Which of 9 crystals that contain tellurium has a bulk modulus of 69.87 GPa within 1.00 GPa? To answer this, candidates were calculated one after another using PET-OMAD-S+D3(BJ) as implemented in UPET 0.3.1.

Each candidate's volume per atom is already known from earlier calculations, and the values are tabulated as follows.

```
candidate	structure	volume per atom (Å³)
In4GeSb2Te	I-42m	32.2
Mo4TeSe4S3	Cm	18.4
W4Te3Se5	Cm	20.4
W2Mo2TeSe6S	P3m1	18.9
Sb2TeSeS	R3m	25.4
InCuTe2	I-42d	28.6
BiSb3Te2Se4	R3m	26.8
Mo5Te3Se7	Cm	20.0
Zn6TeSe3S2	P3m1	21.5
```

Earlier results for crystals that contain tellurium show that those with a larger volume per atom mostly have a lower bulk modulus, and this trend was used to guide the choice of candidates. Starting with Sb2TeSeS, the calculated bulk modulus is 39.65 GPa. The result is under the target, so we moved to Mo4TeSe4S3, a crystal with a smaller volume per atom (18.4 Å³). Its value is 71.87 GPa. A linear estimate from the two most recent results places the target near a volume per atom of 18.8 Å³. The nearest remaining candidate is W2Mo2TeSe6S, with 18.9 Å³, which yields 73.56 GPa. Contrary to the expected trend, W2Mo2TeSe6S moves the result away from the target, so the volume per atom cannot be the sole guide. As the result exceeds the target, we turned to W4Te3Se5, whose volume per atom is larger (20.4 Å³). The calculated value is 69.90 GPa. The search thus ends with this crystal, whose value agrees with the target of 69.87 GPa within the tolerance.